### Adjusting the strain along [010] under uniaxial stress to reach a set band gap in Al5InP6 (Cm)

Using revPBE in GPAW, we determined the strain along [010] under uniaxial stress required for the band gap of Al5InP6 (Cm) to equal 1.787 eV within 0.020 eV. All calculations were carried out on structures relaxed beforehand with PBE. Runs are available at -3, -2, -1 and 0 % and at no other settings.

We began at 0 %, which yielded 1.840 eV.
An extreme setting was used for the first run, and its value exceeded the target. The remaining candidates therefore all lay to one side of it. Moving to -1 % gave 1.754 eV.
Although the target of 1.787 eV is bracketed by the results for -1 % and 0 %, two neighbouring settings, neither lies within the tolerance, so the search stops without a match. The closest result is 1.754 eV, obtained with -1 %. Interpolating linearly, the target would be reached at roughly -0.6 %.